## Picking out one of the crystals that contain potassium by its static permittivity

Out of 10 crystals that contain potassium, which one has a static permittivity of 6.15, within 0.20? We calculate static permittivity one candidate at a time with PBE in the unnamed plane-wave code.

For each candidate, the band gap is already known from earlier calculations, as shown in the table.

```
candidate                 band gap (eV)
K2SiF6 (Fm-3m)                    7.182
K2Li2GeSe4 (Fddd)                 1.351
KZnF3 (cubic perovskite)          3.713
RbKCl2 (P4/mmm)                   4.883
KCl (rock salt)                   5.047
KInSe2 (I-42d)                    1.410
KYS2 (R-3m)                       2.359
K4GeCS6 (P-62m)                   1.550
KSrCO3F (P-6m2)                   4.103
KMgP (P4/nmm)                     1.671
```

Looking at earlier results for crystals that contain potassium, we see that a larger band gap usually comes with a lower static permittivity. That tells us where to look.

1. We start with KMgP, and its static permittivity comes out at 11.65.
2. The value being too high, the search turns to KCl, which has a larger band gap (5.047 eV). Its calculated value is 5.58.
3. A linear estimate from the last two runs points to a band gap of around 4.730 eV. So next is RbKCl2, at 4.883 eV, and the result is 6.17.

That matches the target of 6.15 within the tolerance, so this crystal is the one we wanted.